We want the strain along [010] under uniaxial stress at which ZnSiN2 (Pna2_1) has a volume per atom of 10.525 Å³, within 0.006 Å³. To find it, runs are made with CHGNet 0.3.0 in the chgnet package. Only the settings -3, -2, -1 and 0 % are available for calculation.

A first calculation at 0 % yields 10.564 Å³.

The current value is too high. It is known that stretching a crystal usually gives it more volume, so the appropriate next step is −1 %, for which the value is 10.527 Å³.

Since this is close enough to 10.525 Å³, the search ends at this point.